### Screening crystals of space group C2/m by volume per atom

The task is to find which of 8 crystals of space group C2/m comes to a volume per atom of 16.52 Å³, allowing 0.20 Å³. The candidates are calculated with PBE+U in VASP, one at a time. For every candidate, the mean atomic mass is already available, as shown below.

\begin{tabular}{lr}
\hline
candidate & mean atomic mass (u) \\
\hline
V3Cu2MoO8 & 35.99 \\
Na2Ti7V2O19 & 26.23 \\
Ba2In2FeO6 & 59.65 \\
Li6Mn5SbO12 & 26.25 \\
Rb2KFeO3 & 44.84 \\
Zr2MnCuF11 & 33.99 \\
LiTiVO4 & 24.25 \\
Na2Ni2TeO6 & 35.18 \\
\hline
\end{tabular}

Earlier results for crystals of space group C2/m show that those with a higher mean atomic mass mostly also have a larger volume per atom. This was used to guide the choice of candidates.

The first calculation is for Zr2MnCuF11 and gives 15.00 Å³. This is too low, so the next candidate has a higher mean atomic mass: V3Cu2MoO8, with 35.99 u. It gives 11.46 Å³. Here the rule of thumb fails, because the result for V3Cu2MoO8 moved away from the target. The mean atomic mass alone does not decide the outcome, so the search continues. Since the result is below the target, a crystal with a higher mean atomic mass is chosen next. This is Ba2In2FeO6, whose mean atomic mass is 59.65 u, and it gives 16.56 Å³. This matches the target of 16.52 Å³ within the tolerance, so the search among the crystals ends here.